## What strain along [001] under uniaxial stress gives WMo5N6 (C2/m) the mean nearest-neighbour distance we are after

The question was at which strain along [001] under uniaxial stress the mean nearest-neighbour distance of WMo5N6 (C2/m) reaches 2.167 Å, to within 0.001 Å. I've tried to answer it with PBEsol calculations in VASP 6.6.1. Bear in mind that the only settings available for runs are 0, +1, +2 and +3 %.

To begin with I did a run at 0 % and got 2.155 Å. So far the value had come out too low. As stretching a crystal usually moves its atoms apart, the sensible next step was +1 %, and that run gave 2.161 Å. Fitting a straight line to the last two runs points to about +2.0 %. The run at +2 %, as close to that as the settings allow, gave 2.167 Å. That falls within the tolerance, so no further runs were needed.

I've listed every run below in the order it was carried out.

| strain (%) | mean nearest-neighbour distance (Å) |
|---|---|
| 0 | 2.155 |
| 1 | 2.161 |
| 2 | 2.167 |